# Controlling the band gap of MgCN2 (R-3m) with the pressure: a worked exercise

Our target is a band gap of 4.099 eV for MgCN2 (R-3m), with a tolerance of 0.010 eV. The quantity to vary is the pressure. Calculations are done with r2SCAN in VASP. Runs are possible only at the settings 0, 4, 8, 12 and 16 GPa.

Step 1: run at 0 GPa. The value is 4.247 eV. The first setting lies at the end of the range. Its value is too high. So the search continues on the one side that is left, with 8 GPa. This gives 4.099 eV. The tolerance is met. The search took two runs.